For HgTe (zinc blende), the band gap is to be brought to 1.009 eV, within 0.050 eV, by varying the thickness of a film with (110) faces. Calculations with PBE in PySCF 2.15.1 supply the values. The accessible settings are limited to 4.7, 7, 9.4 and 11.7 Å.

Run one is made at 11.7 Å and gives 0.580 eV. A value too low at the extreme setting leaves settings on one side only. Of these, 7 Å comes next. Its result is 0.980 eV. With the target at 1.009 eV, the result falls within the tolerance. The search therefore stops.